The aim is the biaxial strain in the (001) plane giving AlInAs2 (P-4m2) a density of 5.00 g/cm³, within 0.01 g/cm³, found by LDA calculations in CP2K. Values exist only at -3.6, -2.4, -1.2 and 0 %, with no intermediate settings.

Initially, at 0 %, the value is 4.88 g/cm³. The value so far is too low. Since stretching a crystal usually lowers its density, the next run uses −1.2 %, which gives 4.94 g/cm³. By a straight line through the two latest runs, the target lies at about −2.4 %, so −2.4 % is next, giving 5.00 g/cm³. This meets the target of 5.00 g/cm³: at −2.4 % the value is 5.00 g/cm³, after three runs.